### A crystal with a given maximum zone-centre phonon frequency without LO shift among crystals that contain silicon

Goal: a maximum zone-centre phonon frequency without LO shift of 227 cm⁻¹, within 20 cm⁻¹, among 12 crystals that contain silicon. Candidates are calculated singly with MACE-MPA-0 in MACE 0.3.16. Previous calculations supply the mean nearest-neighbour distance for all candidates. They are collected in the following table.

```
candidate	structure	mean nearest-neighbour distance (Å)
TiPtSi2	Pmn2_1	2.52
Li4SiCO6	C2	1.62
HfTiSiSnO8	Pmmm	1.95
HfTi2IrSi4	Pm	2.49
TiNiSi4	P4/mmm	2.40
Ir3SiO8	Immm	1.88
Ti12In2SiSn	P-6m2	2.84
GdYSi4	I-4m2	2.58
TiNiSi4	R-3m	2.38
SnSiO3	R32	1.93
CoMoSi	P-62m	2.38
ZrW3Si4	Cmc2_1	2.50
```

The choice of candidate rests on a trend from earlier results for crystals that contain silicon. Those with a larger mean nearest-neighbour distance mostly show a lower maximum zone-centre phonon frequency without LO shift. We start with CoMoSi and obtain 396 cm⁻¹. This is too high, so the next candidate has a larger mean nearest-neighbour distance: TiPtSi2, at 2.52 Å. It gives 311 cm⁻¹. The linear estimate from the last two results places the target near a mean nearest-neighbour distance of 2.66 Å. The closest candidate left is GdYSi4 (2.58 Å), which yields 414 cm⁻¹. Against the rule of thumb, GdYSi4 moved the value away from the target. The mean nearest-neighbour distance alone does not decide the outcome. To bring the value down, I chose Ti12In2SiSn, with a larger mean nearest-neighbour distance of 2.84 Å, and it gave 238 cm⁻¹. Its value matches the target of 227 cm⁻¹ within the tolerance, so this is the crystal we were looking for.